Which of 9 crystals of space group R-3m that contain carbon has a density of states near the Fermi level of 0.26 states/eV per atom, within 0.01 states/eV per atom? The density of states near the Fermi level is calculated with PW91 in FLEUR, one candidate at a time. All calculations start from structures relaxed with PBEsol. The table lists the mean atomic mass of each candidate, which is already known.

| candidate | mean atomic mass (u) |
|---|---|
| Ti2CN | 30 |
| V2SiC | 35 |
| Hf2Ta3C5 | 96 |
| Zr5CN4 | 52 |
| TiSnC2 | 48 |
| ZrVC2 | 42 |
| Zr2CN | 52 |
| Hf2CN | 96 |
| TiAlC2 | 25 |

For crystals of space group R-3m that contain carbon, earlier results indicate that the density of states near the Fermi level is mostly lower where the mean atomic mass is higher, which informs the choice of candidate. First, ZrVC2 is calculated, giving 0.44 states/eV per atom. Too high. Next comes Zr2CN, whose mean atomic mass is higher at 52 u, and it gives 0.25 states/eV per atom. Here the result falls within the tolerance, identifying this crystal as the one looked for.